Let's find which biaxial strain in the (0001) plane brings the volume per atom of GaInS2 (P6_3mc) to 23.27 Å³, within 0.08 Å³. The calculations use PET-MAD-S 1.6+D3(BJ) in UPET. We can only run the calculation at a fixed set of settings, namely -1.5, 0, +1.5 and +3 %.

So first we try 0 %. That gives 23.80 Å³.

The value so far is too high. We know that stretching a crystal usually gives it more volume, so the next setting should lie on the side that corrects this. That points to -1.5 %, which gives 23.30 Å³.

This is close enough to the target of 23.27 Å³, and we can stop.